Finding a wanted Young's modulus among crystals that contain lanthanum

This search asks which of 12 crystals that contain lanthanum has a Young's modulus of 23.6 GPa to within 5.0 GPa. Candidates are calculated one by one with PET-OMat-S, using UPET 0.3.1. The table below lists the volume per atom of each candidate, taken from earlier calculations.

```
candidate	structure	volume per atom (Å³)
LaGa5Ir	P4/mmm	19.95
La2Zn3NiPd3Ge3	P3m1	18.38
RbLaSi4	Pmmm	27.44
La3MnAl2O9	P4/mmm	11.44
La2Pb	P6_3/mmc	33.19
LaGdAu4	F-43m	22.35
LaPb2BiO6	R-3	17.18
La2ZnP2Te	P-6m2	33.62
LaSc2FeO6	R3	12.70
KLaCl4	R-3m	31.00
LaC2	I4/mmm	17.10
La2Zn3Ni3PdGe3	P3m1	17.30
```

Among crystals that contain lanthanum, a larger volume per atom has in earlier results mostly gone with a lower Young's modulus, and we use this to pick the next candidate. Our first choice is LaPb2BiO6, with a result of 88.5 GPa. This is too high, so we go to a crystal with a larger volume per atom: LaGdAu4, whose volume per atom is 22.35 Å³. It gives 25.9 GPa. This is the crystal we were after, which ends the search after two runs.